Question: what pressure gives Hf2CoNi2Si4 (Imm2) a density of 8.223 g/cm³, within 0.050 g/cm³? The runs below use SCAN as implemented in VASP 6.6.1. Runs are available at 0, 2.5, 5 and 10 GPa and at no other settings.

My first run is at 10 GPa. It gives 8.863 g/cm³. My current result is too high, and pressure raises the density. I therefore chose 5 GPa and obtained 8.194 g/cm³.

It matches the target of 8.223 g/cm³ within the tolerance. Search complete. An interpolation between the runs places exactly 8.223 g/cm³ near 5.22 GPa.